Problem: at which strain along [100] under uniaxial stress does the density of GaRu2Bi (P2_1) reach 12.231 g/cm³, within 0.005 g/cm³? We answer this with PET-OMAD-S calculations in UPET. Calculations are available only at the following settings: -1.5, -0.75, 0, +0.75 and +1.5 %.

We begin at 0 % and obtain 12.205 g/cm³. Physics tells us that stretching a crystal usually lowers its density. With the current value too low, the search moves to -1.5 %, which gives 12.257 g/cm³. Next, a straight line through the two latest points suggests about -0.75 %. The nearest available choice, -0.75 %, yields 12.233 g/cm³. This is within the tolerance, so the search ends.

Gathered in one place, the runs of this exercise are listed below in the sequence in which they were made.

```
strain (%)  density (g/cm³)
0                    12.205
-1.5                 12.257
-0.75                12.233
```